We look for the biaxial strain in the (001) plane that brings the maximum zone-centre phonon frequency without LO shift of Mg3ZnS4 (Pm-3m) to 351 cm⁻¹, within 2 cm⁻¹, calculating each setting with PET-OMAD-S+D3(BJ) in UPET. Only the settings -2.25, -1.5, -0.75 and 0 % are available, so the search is limited to these values.

The first run, at 0 %, gives 339 cm⁻¹. The value from the first run, made at the extreme setting, is too low. With only one direction left, we take −0.75 % next. The result is 351 cm⁻¹. This meets the target of 351 cm⁻¹ within the tolerance. The search is complete.